We search 10 crystals of space group Fm-3m that contain oxygen for a lattice parameter a of 8.363 Å, allowing 0.020 Å. The lattice parameter a of each candidate is computed separately with PET-OMat-S in UPET.

The mean atomic masses of the candidates, known in advance, are:

```
candidate  mean atomic mass (u)
Ba2MnTeO6                  55.3
Ba2CaTeO6                  53.8
Y2AlRuO6                   40.2
Sr2FeOsO6                  51.7
Sr2FeTeO6                  45.5
Ba2MnWO6                   60.9
Sr2CaMoO6                  40.7
Ba2TiPbO6                  62.6
BaSrRu2O6                  52.3
Y2AlBiO6                   51.0
```

Among crystals of space group Fm-3m that contain oxygen, a higher mean atomic mass has mostly gone with a larger lattice parameter a in earlier results, and the search uses this as a guide.

The calculation for Sr2FeTeO6, the first candidate, yields a lattice parameter a of 8.077 Å.

The result falls short of the target. We move to a higher mean atomic mass and take Ba2MnTeO6 (55.3 u), which yields 8.338 Å.

Since the value is below the target, we turn to Ba2MnWO6, with a higher mean atomic mass of 60.9 u. It returns 8.337 Å.

The result for Ba2MnWO6 moved away from the target, against the rule of thumb, so the mean atomic mass is not all that counts. The search continues. To raise the value, the next candidate has a higher mean atomic mass. This is Ba2TiPbO6 at 62.6 u, giving 8.373 Å.

That meets the target of 8.363 Å within the tolerance. The search ends here, after four runs.